The aim is to find the strain along [11-20] under uniaxial stress that brings the mean nearest-neighbour distance of CdPbSe2 (P6_3mc) to 2.6857 Å, with a tolerance of 0.0007 Å. Runs were done with PET-OMAD-S in UPET. Apart from -4.5, -3, -1.5 and 0 %, no settings are accessible to the runs.

At -4.5 %, a value of 2.6844 Å is obtained.

The value so far is too low. Since stretching a crystal usually moves its atoms apart, the next run uses -3 %, which gives 2.6880 Å.

The closest result is 2.6844 Å, obtained with -4.5 %, and it is still outside the tolerance. The target of 2.6857 Å lies between the results for -4.5 % and -3 %, which are neighbouring settings, so no further setting can be tried. Linear interpolation gives about -4.0 % as the point where the target would be reached.